Which of 9 barium-doped crystals has a change in volume per atom of 0.78 %? A deviation of up to 0.10 % is accepted. The change in volume per atom is computed with PET-OMat-S in UPET, for one crystal after another. The following table lists the distance to the site's neighbours of each candidate. These values come from earlier calculations.

```
candidate  crystal structure                      defect  mean distance to neighbours (Å)
Rb2KFeF6               Fm-3m  Ba-doped, cell of 40 atoms                            2.547
CaPdBN                P4/nmm  Ba-doped, cell of 64 atoms                            2.798
Rb2Hf2O5              P4/mmm  Ba-doped, cell of 36 atoms                            3.212
Cs                       hcp  Ba-doped, cell of 36 atoms                            5.308
La5YO9                  P3m1  Ba-doped, cell of 45 atoms                            2.594
K4CdAs2                 R-3m  Ba-doped, cell of 28 atoms                            3.795
RbYS2                   R-3m  Ba-doped, cell of 28 atoms                            3.227
SrPtSi                 P2_13  Ba-doped, cell of 24 atoms                            3.707
SrO                rock salt  Ba-doped, cell of 32 atoms                            2.698
```

Among barium-doped crystals, a larger distance to the site's neighbours mostly goes with a smaller change in volume per atom. The search uses this to choose the next candidate. Ba-doped RbYS2 is calculated first. It gives −1.60 %. The value is too low. Ba-doped Rb2KFeF6 is calculated next, because its distance to the site's neighbours of 2.547 Å is smaller. The result is 2.04 %. From the two latest results, a linear estimate puts the target at a distance to the site's neighbours of 2.782 Å. The next candidate is Ba-doped CaPdBN, whose distance to the site's neighbours is 2.798 Å. The calculation gives 1.42 %. A straight line through the last two results puts the target at a distance to the site's neighbours of about 3.057 Å. Among the remaining candidates, Ba-doped Rb2Hf2O5 comes nearest, at 3.212 Å. It gives 0.56 %. Search outcome: no match. The wanted crystal should have a distance to the site's neighbours between 2.798 Å and 3.212 Å, according to the results and the rule that guided the search. The remaining candidates all lie outside this range. Of the crystals computed, Ba-doped Rb2Hf2O5 came closest, with 0.56 %.